At which pressure does the minimum direct gap of NbAlO4 (P-4m2) come to 2.33 eV, within 0.01 eV? We find out with PBEsol in GPAW 26.7.0. Only a fixed set of settings is available: 0, 5, 10 and 20 GPa.

At 0 GPa the calculation gives 2.25 eV.

With the first run placed at the extreme end of the range and its result too low, the search could only move in one direction. 5 GPa was therefore tried next, giving 2.29 eV.

The linear estimate from the last two runs is about 10.0 GPa. The nearest setting we can use is 10 GPa. The result is 2.33 eV.

That is close enough to 2.33 eV, and we stop here after three runs.